I search for the biaxial strain in the (0001) plane that brings the band gap of SiC (wurtzite) to 3.76 eV ± 0.01 eV, calculating with PBEsol0 in PySCF 2.15.1. All calculations start from structures relaxed with PBEsol. Runs are available at -0.8, 0, +0.8 and +1.6 % and at no other settings.

Starting at 0 %, I get 3.86 eV. The value is above the target. To find the direction, I run a second point at +1.6 %, which gives 3.99 eV. From a straight line through the last two points, the target lies at roughly −1.23 %. I use −0.8 % and get 3.76 eV. It matches the target of 3.76 eV within the tolerance. Search complete.